Finding the biaxial strain in its plane that gives MoTe2 (single layer) a target ionisation energy

At which biaxial strain in its plane does the ionisation energy of MoTe2 (single layer) come to 4.931 eV, within 0.010 eV? To answer this, PBE calculations are run in PySCF at several settings. Runs are available only at the following settings: 0, +1.5, +3 and +6 %.

The first run, at +3 %, gives 4.964 eV. The value is too high. Since one run alone does not tell which direction lowers it, a second run follows at +6 %, giving 4.966 eV.

The result moved away from the target. The search therefore turns to the other side, at 0 %, which gives 4.821 eV. Since the results at 0 % and +3 % lie on either side of the target, the next run is placed between them, at +1.5 %. It gives 4.890 eV. Since +1.5 % and +3 % are neighbours among the available settings and their results bracket 4.931 eV without either being within the tolerance, no setting satisfies the search. The best available is +3 %, at 4.964 eV. Linear interpolation gives about +2.3 % for the target.